For AlAsO3 (R3m), the question was at which pressure its volume per atom would equal 11.166 Å³, within 0.030 Å³. It was answered with SevenNet-l3i5+D3(BJ) calculations run in SevenNet. The calculations could be set up only at the following settings: 0, 1.5, 3, 4.5 and 6 GPa.

The first calculation was done at 0 GPa and gave 11.292 Å³. The last value was too high. The next setting, 1.5 GPa, was taken from the side indicated by the fact that pressure lowers the volume per atom, and the run gave 11.149 Å³. This met the target within the tolerance. In all, two runs were made.